The question was which of these 15 films with (010) faces reaches an ionisation energy of 6.275 eV, give or take 0.100 eV. I worked through them one by one with LDA in GPAW. The atomic positions and cells were taken from a prior PBEsol relaxation. Earlier calculations give the band gap for each candidate, as follows:

```
candidate          crystal structure    film  band gap (eV)
ZnCdO2(010)                   Pmc2_1   6.0 Å           1.05
AlGa2As2P(010)                  Imm2   5.9 Å           0.30
In2SbAs(010)                      Cm  13.4 Å           0.50
Ga2InP3(010)                    Imm2  11.8 Å           0.83
SrSnS3(010)                     Pnma   5.8 Å           1.41
Ga2AsP(010)                       Cm   5.9 Å           0.86
Ga2HgSe2(010)                   C2/m   3.7 Å           1.23
Sn2Pb3Te3Se2(010)               Imm2   6.3 Å           0.72
TiGeO4(010)                     Cmmm  12.9 Å           1.27
SnS(010)                        Pnma   8.0 Å           1.04
TiO2(010)                       Pbca   4.6 Å           3.24
ZrTiPb2O6(010)                  Amm2   8.0 Å           2.65
GeSnO4(010)                     Cmmm   9.8 Å           0.89
BaSrI2F2(010)                 P2_1/m   9.1 Å           4.01
ZrHfO4(010)                   P2_1/m   7.1 Å           3.33
```

Among films with (010) faces, a larger band gap has mostly gone with a higher ionisation energy in earlier results. I let that steer which candidate to try. I started with SnS(010), whose ionisation energy came out at 5.344 eV. That was too low. I tried SrSnS3(010) next, with a band gap of 1.41 eV, which is larger, and found 6.289 eV. That makes this the crystal I was after, matching 6.275 eV closely enough.